Adjusting the strain along [0001] under uniaxial stress to obtain the required volume per atom in NbAl5 (P6_322)

The aim is to find the strain along [0001] under uniaxial stress at which the volume per atom of NbAl5 (P6_322) reaches 15.86 Å³, to within 0.01 Å³. This is answered with PET-MAD-S 1.6 calculations in UPET 0.3.1. Only the settings -1.6, -0.8, 0, +0.8 and +1.6 % are available for these runs.

The search begins at +1.6 %, where the value is 16.08 Å³. It is known that stretching a crystal usually gives it more volume. With the present value too high, the search therefore moves to 0 %, which returns 15.97 Å³. Fitting a straight line to the last two results puts the target at roughly -1.60 %. The closest setting that can be used is -1.6 %, and it gives 15.87 Å³. The target is reached to within tolerance, and the search ends.